Which of these 11 crystals that contain silicon has a volume per atom of 9.9 Å³, give or take 0.3 Å³? One candidate at a time, r2SCAN+rVV10 calculations in the unnamed code answer that.

The mean atomic mass is already known for every candidate, as listed below.

```
candidate      structure  mean atomic mass (u)
MgSiO3               R-3                    20
CoNi2Si6            Immm                    38
Ni2Si              P-62m                    48
Si2GeC              Pmm2                    35
ZnSiN2             P-6m2                    30
Zn4SiGeSn2O12         R3                    40
Si3N4              I-43d                    20
Si3GeSn2C6         P-62m                    39
Hf3Si4Ge4C3          R3m                    70
YNi2Si2           I4/mmm                    52
FeNiSi4             R-3m                    38
```

To pick the next candidate, it helps that earlier results for crystals that contain silicon show the volume per atom mostly rising with the mean atomic mass: a higher mean atomic mass tends to mean a larger volume per atom.

The first candidate is Ni2Si, and its volume per atom comes out as 10.6 Å³. Too high. Moving to a lower mean atomic mass, the next candidate is Zn4SiGeSn2O12 at 40 u, giving 10.0 Å³. It falls within the tolerance, so the crystal has been found.